# Searching among crystals of three elements for a chosen density of states near the Fermi level

Here we search 11 crystals of three elements for a density of states near the Fermi level of 1.3 states/eV per atom, allowing 0.1 states/eV per atom. The calculations use LDA+SOC in FLEUR MaX-R8.1 and treat one candidate at a time. Before these calculations, the structures were relaxed with a different method, PBEsol.

The following table shows the mean atomic mass for all candidates, taken as known.

```
candidate          mean atomic mass (u)
NaAlSi (P4/nmm)                    26.0
AlNiCu (P3m1)                      49.7
YNi2Si2 (I4/mmm)                   52.5
TaAgRu2 (Heusler)                 122.7
NaAlGe (P4/nmm)                    40.9
NaAlGa (P4/nmm)                    39.9
AlCuAg (P3m1)                      66.1
La3ScN (Pm-3m)                     95.1
Al2CuRu (P4/mmm)                   54.6
Al2CuIr (P4/mmm)                   77.4
NiPt2Si6 (Immm)                    68.6
```

To choose among the candidates, we use a trend seen in earlier results for crystals of three elements: those with a higher mean atomic mass mostly show a higher density of states near the Fermi level.

The first candidate is NaAlSi, and its density of states near the Fermi level comes out as 0.1 states/eV per atom.

The result is below the target. We therefore choose a candidate with a higher mean atomic mass, namely TaAgRu2 at 122.7 u, and obtain 1.3 states/eV per atom.

With this, the target of 1.3 states/eV per atom is met, and the search among the crystals ends.